### Reaching a chosen volume per atom in Ba2In2O5 (Ima2) by adjusting strain along [001] under uniaxial stress

For Ba2In2O5 (Ima2), we search for the strain along [001] under uniaxial stress that yields a volume per atom of 17.538 Å³, allowing a deviation of 0.006 Å³. Each trial is a calculation with MACE-MPA-0+D3(BJ) in MACE. The settings available for the runs are limited to 0, +0.5, +1 and +1.5 %.

The first run, at 0 %, gives 17.416 Å³.

The result up to this point is too low. It is known that stretching a crystal usually gives it more volume, so the setting has to be shifted accordingly, and with +0.5 % the calculation gives 17.457 Å³.

A linear estimate from the last two runs places the target at roughly +1.49 %, so the next run is at the nearest available setting, +1.5 %. It gives 17.539 Å³.

Since this is within the tolerance, no further runs are needed, and the search ends after three runs.

The table below lists all of the runs described above, in the order in which they were made.

| strain (%) | volume per atom (Å³) |
|---|---|
| 0 | 17.416 |
| 0.5 | 17.457 |
| 1.5 | 17.539 |